### Determination of the share of Zn replaced by Cd at which Zn4SeS3 (Cm) attains a specified band gap

Calculations with HSE06@PBE in GPAW are carried out at several values of the share of Zn replaced by Cd until the band gap of Zn4SeS3 (Cm) lies within 0.06 eV of 2.64 eV. All structures used here had first been relaxed with PBEsol. Only the settings 0, 25, 50, 75 and 100 % may be used for the runs.

The search begins at 100 %, which gives 1.83 eV.

The search began at the end of the range. That first value was too low. So the remaining settings all lie on one side. Next comes 75 %, which gives 1.98 eV.

Since the last step helped but fell short, the setting is taken further, to 25 %, where the result is 2.66 eV.

This falls within the tolerance of the target, so the search ends.

The runs, interpolated, put exactly 2.64 eV at a setting of about 26.5 %.

The runs described above are listed below in the order in which they were carried out.

\begin{tabular}{lr}
\hline
share replaced (\%) & band gap (eV) \\
\hline
100 & 1.83 \\
75 & 1.98 \\
25 & 2.66 \\
\hline
\end{tabular}